For Al5Sb3Te3 (Pmm2), I searched for the biaxial strain in the (001) plane that sets its volume per atom to 30.280 Å³, within 0.030 Å³, using PET-OMat-S+D3(BJ) in UPET 0.3.1. Only the following settings could be computed: 0, +0.5, +1 and +1.5 %.

The first calculation, at 0 %, comes out at 30.227 Å³. So far the value was too low. It is well established that stretching a crystal usually gives it more volume, so the next setting to try was +0.5 %, and it gave 30.377 Å³. No available setting meets the target of 30.280 Å³ within the tolerance. It sits between the results for 0 % and +0.5 %, which are neighbours, and the nearer one is 0 % at 30.227 Å³. Interpolating linearly between the two puts the target at about +0.18 %.